The task is to find, among 12 point defects in crystals that contain titanium, a crystal whose maximum gap near the Fermi level is 1.259 eV, to within 0.060 eV. Each candidate is calculated in turn with PBE in GPAW 26.7.0. Earlier calculations already give the distance to the site's neighbours of each candidate, as listed in the table below.

```
candidate,crystal structure,defect,mean distance to neighbours (Å)
Ti2Pt2SiGe,R3m,"Zr-doped, −0.8% biaxial strain in the (0001) plane, cell of 24 atoms",2.85
TiSiO4,I-4,"Ag-doped, cell of 24 atoms",1.97
TiGeSn2Se8,P-4,"In-doped, cell of 24 atoms",2.63
TiPtGe,half-Heusler,"Al-doped, cell of 24 atoms",2.58
SrTiO3,cubic perovskite,"Pb-doped, cell of 35 atoms",2.81
TiSiC2,P3m1,"Sb-doped, cell of 32 atoms",2.11
TiSn2S6,–,"Sb-doped, sheet, cell of 27 atoms",2.58
BaSrTi2O6,R3m,16.7% Cl,2.43
Ti2Si3C5,P3m1,"Zr-doped, cell of 30 atoms",2.13
TiSi2SnO8,Immm,"Sb-doped, cell of 36 atoms",2.03
TiSi2GeN4O2,P1,25% Cl,2.32
TiO2,Pnma,"V-doped, cell of 24 atoms",1.88
```

Since earlier results for point defects in crystals that contain titanium show that a larger distance to the site's neighbours mostly goes with a smaller maximum gap near the Fermi level, we can use the distance to the site's neighbours to guide the choice.

For the first candidate, TiSi2GeN4O2 with 25% Cl, the maximum gap near the Fermi level is 3.005 eV. This is too high, so a crystal with a larger distance to the site's neighbours comes next: Zr-doped Ti2Pt2SiGe, with 2.85 Å. It gives 0.823 eV. Joining the last two results with a straight line points to a distance to the site's neighbours near 2.74 Å. The closest remaining candidate is Pb-doped SrTiO3, at 2.81 Å, which yields 1.871 eV. After three runs, it is worth taking stock. The rule behind the search, together with the values computed so far, places the wanted distance to the site's neighbours between 2.81 Å and 2.85 Å. None of the candidates left to try has a value in that interval, so the search stops at this point. Of the crystals computed, Zr-doped Ti2Pt2SiGe came closest, at 0.823 eV.